This section identifies which of 12 crystals of three elements reaches a band gap of 2.507 eV to within 0.200 eV. Each candidate is calculated in turn with HSE03 in VASP 6.6.1. The crystal structures had been relaxed with PBE before these calculations. For each candidate, the mean atomic mass is available in advance, as listed below.

| candidate | structure | mean atomic mass (u) |
|---|---|---|
| TaBiSe4 | I4_1/a | 117.6 |
| LaNbO4 | P-4m2 | 49.3 |
| AlIn3P4 | Amm2 | 61.9 |
| CuBiS2 | Pnma | 84.2 |
| Mn2P2O7 | C2/m | 25.8 |
| ZnCdTe2 | R3m | 108.2 |
| Cd5Pb3Te8 | Cm | 137.8 |
| LiTaO3 | R-3 | 47.2 |
| GaInSb2 | P3m1 | 107.0 |
| ZnCdTe2 | P3m1 | 108.2 |
| Si3SnO8 | C2 | 27.6 |
| Cs3Br2F | P-6m2 | 96.3 |

The choice of candidates follows a trend from earlier results for crystals of three elements: a higher mean atomic mass mostly comes with a smaller band gap.

The first candidate is ZnCdTe2 (R3m), with a calculated band gap of 1.273 eV.

This is below the target, so a crystal with a lower mean atomic mass is next: CuBiS2, with 84.2 u. It gives 1.096 eV.

Contrary to the rule of thumb, CuBiS2 moved the result away from the target. The mean atomic mass thus does not determine the outcome alone, and the search goes on. Being below the target, the result calls for a lower mean atomic mass. The next candidate, AlIn3P4 at 61.9 u, gives 1.554 eV.

The value is too low. We therefore turn to LiTaO3, whose mean atomic mass is lower at 47.2 u, and obtain 5.649 eV.

From the last two results, a linear estimate suggests a mean atomic mass of about 58.5 u. Among the remaining crystals, LaNbO4 (49.3 u) is closest, and its value is 2.452 eV.

LaNbO4 gives 2.452 eV, which meets the target, and the search ends.